**Finding the share of Rb replaced by K at which RbNaTe (half-Heusler) reaches a target band gap**

Which share of Rb replaced by K gives RbNaTe (half-Heusler) a band gap of 2.076 eV, within 0.007 eV? Runs with PBE+D3(BJ) in Quantum ESPRESSO are carried out until this is settled. The crystal structures had been relaxed with PBEsol before these calculations. Each run must use one of the following settings: 0, 25, 75 and 100 %.

We begin at 100 % and obtain 2.123 eV. An initial value above the target, obtained at the limit of the range, left settings on only one side to try. Next was 25 %: 2.005 eV.

A straight line through the last two runs reaches the target at about 70 %. The nearest available setting is 75 %, which gives 2.079 eV. Since this is within the tolerance, the search is complete.